I am looking for a crystal among 14 crystals of space group P-3m1 that contain oxygen whose band gap is 2.4 eV, give or take 0.2 eV. Each candidate is calculated separately with PBE in CP2K.

For each candidate, the formation energy is known from earlier calculations:

| candidate | formation energy (eV/atom) |
|---|---|
| Cs3Ta2NbO9 | -2.3377 |
| Hf2SnO6 | -2.7532 |
| LuScAl2O6 | -3.2277 |
| K3NaCr2O8 | -2.0036 |
| YScAl2O6 | -3.2168 |
| Lu2GaInO6 | -2.3249 |
| Hf2TiO6 | -3.2665 |
| Ta2Pb4O9 | -1.8809 |
| Ta2NbO6 | -2.3562 |
| AlGaIn2O4 | -1.7348 |
| RbAu3O2 | -0.3700 |
| Ga2InBiO6 | -1.4578 |
| Ba3ZrSn2O9 | -2.4900 |
| Sr3MgNb2O9 | -2.9038 |

Earlier results for crystals of space group P-3m1 that contain oxygen show that those with a higher formation energy mostly have a smaller band gap. This relation guides the choice among the candidates. The first calculation, for K3NaCr2O8, gives a band gap of 2.8 eV. That is too high, so the next candidate should have a higher formation energy. I chose AlGaIn2O4, whose formation energy is -1.7348 eV/atom. It gives 0.0 eV. The straight line through the last two results meets the target near a formation energy of -1.9652 eV/atom, so I ran Ta2Pb4O9, whose formation energy of -1.8809 eV/atom is the closest left. It gives 2.4 eV. This crystal meets the criterion, so I stopped after three runs.